## Worked solution: matching the lattice parameter a of AgCl (rock salt) by choice of pressure

The task is to find the pressure that brings the lattice parameter a of AgCl (rock salt) to 5.549 Å within 0.005 Å. I use GFN1-xTB in tblite for each run. The settings available to me are 0, 1, 2 and 4 GPa, and nothing in between.

Starting at 0 GPa, I get 5.580 Å.

The result is too high. I know that pressure usually shortens the lattice parameters, so the next setting is 2 GPa. It gives 5.526 Å.

I draw a straight line through the last two results. It meets the target near 1.1 GPa, so I run at 1 GPa, the closest setting, and get 5.552 Å.

This is within the tolerance, so the search ends here after three runs.